**Finding the strain along [100] under uniaxial stress that gives CuAg (P4/mmm) a chosen mean nearest-neighbour distance**

Our task is to find the strain along [100] under uniaxial stress that brings the mean nearest-neighbour distance of CuAg (P4/mmm) to 2.680 Å, within 0.001 Å. Each trial is a calculation with PBEsol, run in Quantum ESPRESSO. Runs can only be made at -2, -1, 0, +1 and +2 %.

We start at 0 %. The result is 2.674 Å. Too low. Since one run gives no direction, the next run is at +1 %, and it yields 2.671 Å. A linear estimate from the last two runs puts the target at about -2.0 %. The closest setting we can use is -2 %, and it gives 2.684 Å. Drawing a straight line through the last two results, we expect the target near -1.1 %. We run at -1 %, the closest setting available, and obtain 2.680 Å. We are now within the tolerance, and the search is complete.